## Refractive index of Li2YSbTe4 (P2/m) as a function of share of Te replaced by Se

The objective is a refractive index of 2.97 for Li2YSbTe4 (P2/m), to within 0.02, by adjusting the share of Te replaced by Se. Each run is an r2SCAN calculation in the unnamed plane-wave code. Calculations are available only at the following settings: 0, 25, 50, 75 and 100 %.

The search begins at 50 %, which gives 3.08. The result lies above the target. To establish the direction, a second run is carried out at 0 %, which yields 3.32.

Using a linear estimate from the last two runs, the target lies at about 73 %. The nearest available setting, 75 %, gives 2.97. The result agrees with the target of 2.97 within the tolerance, so no further runs are needed.